Search over 13 crystals of space group P-6m2. Target elastic constant C11: 369 GPa within 10 GPa. Each candidate is a separate MACE-MPA-0 calculation in MACE 0.3.16. Earlier calculations give the volume per atom for every candidate. These values are listed here.

| candidate | volume per atom (Å³) |
|---|---|
| ZrCo6Si3Ge3 | 12.76 |
| CaCdAsBr | 31.17 |
| Ga2CuAuO4 | 12.08 |
| In2AuSn | 25.14 |
| LuSc2AlO6 | 12.16 |
| Al6CoPt | 14.95 |
| MnFe7 | 10.17 |
| Ni2GeP | 13.44 |
| Sc2PdSnO6 | 12.76 |
| HfTaNb2C4 | 13.38 |
| Th2AlAu3 | 23.07 |
| Mn6CoMo | 11.52 |
| Li6SeC | 13.01 |

Guide for this search: among crystals of space group P-6m2, those with a larger volume per atom mostly have a lower elastic constant C11. This comes from earlier results. Starting candidate: In2AuSn, with 31 GPa. The result is below the target. Mn6CoMo has a smaller volume per atom (11.52 Å³) and is tried next. It gives 219 GPa. Too low. So the next pick has a smaller volume per atom. MnFe7, with 10.17 Å³, gives 373 GPa. The target was 369 GPa. This crystal meets it. No further candidates are needed.